### Looking for the right maximum zone-centre phonon frequency without LO shift among crystals of space group R-3m that contain indium

Among 12 crystals of space group R-3m that contain indium, we calculate the maximum zone-centre phonon frequency without LO shift of one candidate at a time with PET-OMat-S in UPET 0.3.1, looking for one within 10 cm⁻¹ of 330 cm⁻¹.

The volume per atom of every candidate is known from previous calculations. Here they are:

```
candidate,volume per atom (Å³)
Y6ScInN8,14.10
Li4InAgPb2,19.72
Cr3In2,16.42
Li4InAgGe2,16.31
Y3In2N5,14.04
Li4InAgSi2,15.51
Li4InAgSn2,18.61
Y4InN5,14.37
Sc6InN7,11.74
InAlN2,10.69
YInP2,22.09
InBiTe2,35.04
```

The choice is guided by a pattern seen earlier in crystals of space group R-3m that contain indium. Those whose volume per atom is larger mostly have a lower maximum zone-centre phonon frequency without LO shift.

We start with InBiTe2, which comes out at 100 cm⁻¹. That falls short of the target, which points to a smaller volume per atom. The choice is YInP2, with a volume per atom of 22.09 Å³, and it comes out at 272 cm⁻¹. A linear estimate from the last two results points to a volume per atom near 17.72 Å³. Of those still untested, Li4InAgSn2 is closest at 18.61 Å³, and it comes out at 329 cm⁻¹. That matches the target of 330 cm⁻¹, so this crystal is the one the search was after.